For Mg3Sb2 (P-3m1), the goal is a lattice parameter c of 7.02 Å within 0.01 Å, and PBEsol calculations in VASP are used to find the pressure that achieves it. Only the settings 0, 1, 2, 3 and 4 GPa were available for the calculations, and any answer must be drawn from them.

The search opens with a run at 0 GPa, which gives 7.18 Å. The value so far was too high. Because pressure usually shortens the lattice parameters, the next run used 1 GPa, which gave 7.13 Å. Drawing a straight line through the last two results places the target near 3.2 GPa. The run at 3 GPa, the nearest possible setting, gives 7.03 Å. That is close enough to the target of 7.02 Å, and the search is complete after three runs.